## Search for a target effective hole mass among crystals that contain molybdenum

Which of 13 crystals that contain molybdenum has an effective hole mass of 0.91 mₑ, within 0.02 mₑ? To answer this, the effective hole mass is computed for each candidate in turn, with PBE+D3(BJ) in VASP 6.6.1.

For each candidate, the minimum direct gap has been determined in earlier calculations:

```
candidate	structure	minimum direct gap (eV)
Mo2SeS3	P2/m	1.3
WMoO4	P-6m2	1.3
MoTeSe	P-3m1	1.3
W2Mo2Se3S5	Pm	1.3
W2MoTeS5	Cm	1.5
W3MoTe2S6	Pm	1.3
WMoSe4	C2/m	1.2
W3MoTe4Se4	Cm	0.9
Mo4Te3Se2S3	Pm	0.9
Mo3Te2S4	Cm	1.1
Mo3Te2Se3S	Cm	1.2
WMoTeS3	Pmn2_1	1.2
WMo2Se6	Cm	1.4
```

Among crystals that contain molybdenum, earlier calculations indicate that those with a larger minimum direct gap generally have a smaller effective hole mass, and the selection was made on this basis.

The first candidate is W2MoTeS5, with a calculated effective hole mass of 0.82 mₑ. This result is too low, so a crystal with a smaller minimum direct gap is taken next: WMo2Se6, with 1.4 eV. It gives 0.86 mₑ. Since the result is too low, Mo2SeS3 is chosen next for its smaller minimum direct gap of 1.3 eV. Its calculated value is 0.78 mₑ. The result for Mo2SeS3 moved away from the target, contrary to the rule of thumb, so the minimum direct gap does not alone determine the outcome. The search continues. Since the result is too low, WMoSe4 is chosen next for its smaller minimum direct gap of 1.2 eV. Its calculated value is 0.91 mₑ. Its value lies within the tolerance, and it is thus the crystal sought.